The task for ScAuGe (P6_3mc) is to find the biaxial strain in the (0001) plane that brings its in-plane stress to -1.269 GPa, within 0.200 GPa, using PBE calculations in Quantum ESPRESSO. Runs can be done at -1, -0.5, +0.5 and +1 % only.

First run at +1 %: 2.341 GPa.

Because more stretching needs more tensile stress, a value that is too high means stepping toward +0.5 %. Result: 1.198 GPa.

Fitting a straight line to the last pair of runs points to about -0.58 %. At -0.5 %, the nearest setting on offer, the result is -1.232 GPa.

The result at -0.5 %, -1.232 GPa, lies within the tolerance, so the search stops here after three runs.